This search looks for the biaxial strain in the (110) plane that brings the mean nearest-neighbour distance of ZnSnP2 (I-42d) to 2.402 Å, to within 0.001 Å, using PBEsol calculations in Quantum ESPRESSO 7.5. The workflow accepts 0, +1, +2 and +3 % as settings and no others.

Starting at +3 %, the run returns 2.421 Å. +2 % is chosen next because the value is too high and stretching a crystal usually moves its atoms apart. The calculation returns 2.414 Å. From the last two runs, a linear estimate places the target at about +0.3 %. At 0 %, the nearest setting available, the result is 2.400 Å. The results at 0 % and +2 % lie on either side of the target. A run at +1 %, in between, gives 2.407 Å. Between 0 % and +1 % the result passes the target of 2.402 Å, but both values stay outside the tolerance and no further setting is available. The best result is 2.400 Å, at 0 %. A straight line through the two results reaches the target at about +0.3 %.